The goal is a crystal with a minimum direct gap of 2.711 eV, within 0.090 eV, from a pool of 12 crystals that contain aluminium. Calculations with r2SCAN, run in GPAW 26.7.0, check the candidates one by one. From earlier calculations, the mean nearest-neighbour distance of each candidate is already known:

| candidate | structure | mean nearest-neighbour distance (Å) |
|---|---|---|
| Al2CdSe4 | I-4 | 2.438 |
| LuAl3N4 | P3m1 | 1.923 |
| GaAlP2 | P3m1 | 2.371 |
| Al2GaAs3 | Imm2 | 2.459 |
| Al3In2As4P | Cm | 2.457 |
| Al4As3P | I-42m | 2.414 |
| Al3AsP2 | P3m1 | 2.386 |
| Mg3Zn3Al4N8 | C2 | 1.942 |
| GaAlN2 | P-4m2 | 1.913 |
| AlBP2 | P-4m2 | 2.123 |
| Sr3AlAs3 | Cmce | 2.773 |
| AlGaTe2 | I4/mcm | 2.817 |

The search is guided by earlier results for crystals that contain aluminium, in which a larger mean nearest-neighbour distance usually came with a smaller minimum direct gap.

First up is Al2GaAs3, which gives 1.987 eV. Since the result is too low, the search turns to AlBP2, whose mean nearest-neighbour distance is smaller at 2.123 Å. Its result is 1.046 eV. The value for AlBP2 moves the wrong way, showing that more than mean nearest-neighbour distance matters. The search carries on. Since the result is too low, the search turns to GaAlN2, whose mean nearest-neighbour distance is smaller at 1.913 Å. Its result is 3.352 eV. A straight-line estimate from the last two runs calls for a mean nearest-neighbour distance of around 1.971 Å. Next comes Mg3Zn3Al4N8, the nearest remaining candidate at 1.942 Å, which gives 2.661 eV. This crystal meets the target, and the search stops here.